To settle which pressure yields a Fermi velocity of 4.08 ×10⁵ m/s for AlCoAg2 (P3m1), within 0.02 ×10⁵ m/s, a series of PBE calculations was run in GPAW. The geometry of each crystal came from an earlier relaxation with PBEsol, a method other than the one used for the values here. Runs are available at 0, 5, 10 and 15 GPa and at no other settings.

To begin with, a run at 0 GPa gives 3.96 ×10⁵ m/s. Since the opening run was already at an extreme setting and fell short, the search could only move in one direction from there. It turned next to 10 GPa, which yields 4.22 ×10⁵ m/s.

On a linear estimate, the target lies at about 4.6 GPa. The nearest setting that can be used is 5 GPa, and it gives 4.07 ×10⁵ m/s. That is within the tolerance, so the search ends there, after three runs.